## Searching among crystals of space group R-3m for a target shear modulus

Which of 11 crystals of space group R-3m has a shear modulus of 118 GPa, within 2 GPa? To answer this, candidates are calculated one after another with MACE-MPA-0 in MACE. The table below lists the mean nearest-neighbour distance of every candidate, taken from earlier calculations.

```
candidate,mean nearest-neighbour distance (Å)
Mn2AlInCo4,2.4445
Ti2AsC,2.2801
Rh3Pb2Te2,2.7301
Ni4Pd,2.4909
Ni4CuPdSn2,2.5588
Ni3PtSi8,2.3566
ScAl2CNO,1.9730
BaSnTe2,3.3271
Zr2W3N5,2.2079
TaVGe2,2.5238
Ce2AsP,2.9216
```

For crystals of space group R-3m, earlier results show that a larger mean nearest-neighbour distance mostly goes with a lower shear modulus, and the choice of candidates followed this trend.

Ni4Pd is calculated first, with a result of 88 GPa. This is too low, so a crystal with a smaller mean nearest-neighbour distance is next: Zr2W3N5, whose mean nearest-neighbour distance is 2.2079 Å. It gives 50 GPa. The result of Zr2W3N5 goes against the rule of thumb and lies further from the target, so the mean nearest-neighbour distance does not explain everything. The search continues. Since the value is too low, the next candidate is ScAl2CNO, with a smaller mean nearest-neighbour distance of 1.9730 Å. Its result is 118 GPa. The search stopped here, since this crystal gives the required value within the tolerance.